This section asks one question. What biaxial strain in the (001) plane gives Hf3W4Si5 (Cm) a density of 11.52 g/cm³, within 0.02 g/cm³? Runs with PBE in Quantum ESPRESSO settle it. The available settings are -1.5, -0.75, 0, +0.75 and +1.5 %. No others can be used.

At 0 %, the first run yields 11.63 g/cm³. The current result is too high. Because stretching a crystal usually lowers its density, the search turned to +1.5 %, which gave 11.43 g/cm³. The last two runs suggest, on a straight line, about +0.83 %. So the next run is at +0.75 %, the nearest setting. It gives 11.53 g/cm³. This is close enough to the target of 11.52 g/cm³. The search stops here.